**A target effective electron mass among crystals that contain indium**

The question is which of 13 crystals that contain indium has an effective electron mass of 0.453 mₑ, within 0.020 mₑ. We calculate the effective electron mass one candidate at a time, with PBE+D3(BJ) in SIESTA. The geometry of each crystal comes from an earlier relaxation with PBEsol. For each candidate the band gap is known from earlier calculations, and the values are as follows.

\begin{tabular}{lr}
\hline
candidate & band gap (eV) \\
\hline
AlGaInAs3 (P1) & 0.7 \\
AlGaInAs3 (Fdd2) & 0.7 \\
In2AsP (I-42d) & 0.3 \\
InAuS3 (C2/c) & 0.4 \\
Al2GaIn2N5 (R3m) & 0.9 \\
Cs2RbInF6 (Fm-3m) & 5.6 \\
Al4GaInN6 (Cm) & 2.3 \\
Al3InO6 (R3) & 3.7 \\
Al2GaIn2As5 (R3m) & 0.4 \\
GaIn4AsP4 (Cm) & 0.6 \\
Al2GaInS6 (Pm) & 1.5 \\
In2O3 (C2/m) & 0.8 \\
Al2GaIn2P5 (Cm) & 1.2 \\
\hline
\end{tabular}

Earlier results for crystals that contain indium show that those with a larger band gap mostly have a larger effective electron mass, and this guides the choice.

The first candidate is Al2GaIn2P5, and its effective electron mass comes out as 0.151 mₑ. That is too low, so we turn to a crystal with a larger band gap: Al4GaInN6, whose band gap is 2.3 eV. It gives 0.266 mₑ. A straight line through the last two results puts the target at a band gap of about 4.1 eV. Of the remaining candidates, Al3InO6 comes nearest (3.7 eV), and it gives 0.359 mₑ. Treating the last two results as lying on a straight line, we expect the target near a band gap of 5.1 eV. We take Cs2RbInF6, whose band gap of 5.6 eV is closest, and get 0.509 mₑ. After four runs, the search ends without a match. Going by the results so far and the rule we used to guide the search, the crystal we want should have a band gap between 3.7 eV and 5.6 eV. None of the untried candidates lies in that interval. The closest result was that of Cs2RbInF6, at 0.509 mₑ.